We look for the pressure that brings the mean nearest-neighbour distance of WAsI (P-6m2) to 2.6565 Å, within 0.0009 Å, using PBE+D3(BJ) calculations in VASP. Only the settings 0, 1, 2 and 4 GPa are available for calculation.

The search opens at 0 GPa with a result of 2.6745 Å.

The current value is too high. It is known that pressure usually brings the atoms closer together, so the search shifts to 1 GPa and finds 2.6695 Å.

A straight line through the last two runs reaches the target at about 3.6 GPa. The nearest available setting is 4 GPa, and it gives 2.6563 Å.

That is within the tolerance, so the search stops here.